### Determination of the biaxial strain in the (001) plane at which TaNbN2 (Pmm2) attains a prescribed volume per atom

The aim is to identify the biaxial strain in the (001) plane for which the volume per atom of TaNbN2 (Pmm2) equals 11.121 Å³ to within 0.020 Å³. This is addressed by calculations with VASP 6.6.1 at the PBEsol level. The settings accessible to the calculations are restricted to 0, +1, +2 and +3 %.

Starting at 0 %, the calculation yields 10.652 Å³. Because stretching a crystal usually gives it more volume, and the current value is too low, the search was moved to +1 %. There, 10.806 Å³ was obtained.

A linear estimate from the last two runs places the target at about +3.0 %. The calculation is therefore performed at +3 %, the closest available setting, and yields 11.124 Å³. The target of 11.121 Å³ is met at +3 %, where 11.124 Å³ is obtained.